My goal was to find, among 15 crystals of three elements, one whose effective electron mass comes to 0.416 mₑ within 0.020 mₑ. I ran revPBE+D3(BJ) calculations in GPAW for one candidate at a time. The table below lists the band gap of each candidate, which I took from earlier calculations.

```
candidate        band gap (eV)
BeHgS2 (P-4m2)             1.3
CsLuS2 (R-3m)              2.1
Al2GaSb3 (P3m1)            0.7
Cs2IF (R-3m)               3.8
Zn4SeS3 (P-43m)            2.0
Al2GaP3 (P3m1)             1.6
In2SeS (P-6m2)             0.5
Al2GaAs3 (P3m1)            1.3
MgHgS2 (P-4m2)             1.4
Cd4SeS3 (P-43m)            1.1
Al4SeS3 (P3m1)             1.2
KLuS2 (R-3m)               2.3
Cs2ClF (R-3m)              5.2
Al3InN4 (P3m1)             1.4
Ga4P3N (P-4m2)             0.6
```

Earlier results for crystals of three elements show that those with a larger band gap mostly have a larger effective electron mass, so I used that to guide my choice.

The first crystal I calculated was Al2GaSb3, which gave 0.069 mₑ. Too low. Next I took Cs2IF, whose band gap is larger (3.8 eV), and got 0.414 mₑ. So this is the crystal I was looking for, and I stopped after two runs.